Which of these 10 single layers has an effective hole mass of 5.9 mₑ, within 0.1 mₑ? We find out by calculating one candidate after another with rev-vdW-DF2 in VASP.

From earlier calculations, the band gap of each candidate is already known:

| candidate | band gap (eV) |
|---|---|
| AlIn2Se3 | 1.9 |
| GeTe | 0.9 |
| SnPbO2 | 2.4 |
| Sn4SeS3 | 1.0 |
| ZrS2 | 1.1 |
| WMoTeSe3 | 1.3 |
| WMo3O12 | 1.1 |
| ZnSnSeS | 1.8 |
| ZnSnTe2 | 1.0 |
| SnSeS | 0.9 |

The choice is guided by earlier results for single layers, in which a larger band gap mostly meant a larger effective hole mass.

First candidate: ZnSnTe2. Its effective hole mass comes out at 0.2 mₑ. Below target. Next is SnPbO2, with a larger band gap of 2.4 eV. Result: 5.9 mₑ. This crystal meets the condition, and the search ends here.